I want the biaxial strain in the (001) plane at which the density of HfO2 (P4_2/nmc) reaches 10.47 g/cm³, within 0.01 g/cm³. I calculate it with PET-OMAD-S in UPET 0.3.1. My choice is limited to 0, +0.5, +1 and +1.5 %.

Starting point 0 %. Result: 10.72 g/cm³. So far the result is too high. I know that stretching a crystal usually lowers its density. That points to +1 %, and there I got 10.55 g/cm³. A linear estimate gives about +1.47 %. I take +1.5 %, the nearest setting, and get 10.47 g/cm³. That meets the target of 10.47 g/cm³, and I end the search.